The search covers 8 sheets that contain nitrogen, looking for an ionisation energy of 5.888 eV give or take 0.040 eV. Each candidate is calculated in turn, with LDA in GPAW. Earlier calculations give the band gap of each candidate, as listed below.

```
candidate  band gap (eV)
BN                  4.62
AlB3N4              4.17
AlBN2               3.32
Al3BN4              3.04
ZrHfI2N2            0.68
AlN                 3.00
B2PN                1.56
B3P2N               0.76
```

In earlier results for sheets that contain nitrogen, the ionisation energy was mostly higher where the band gap was larger. This rule, limited to sheets that contain nitrogen, informs the selection. For Al3BN4, the first candidate, the ionisation energy is 5.650 eV. That is too low, so next comes a crystal with a larger band gap: AlBN2, at 3.32 eV. It gives 5.494 eV. AlBN2 does not follow the guide: its result is further off. Band gap alone does not decide the matter, and the search continues. Since the value is too low, BN is chosen for its larger band gap of 4.62 eV. Its result is 6.089 eV. A straight line through the two latest results meets the target at a band gap of about 4.18 eV. AlB3N4 (4.17 eV) is the nearest still untried, and it gives 5.867 eV. This is the crystal in question, and the search ends.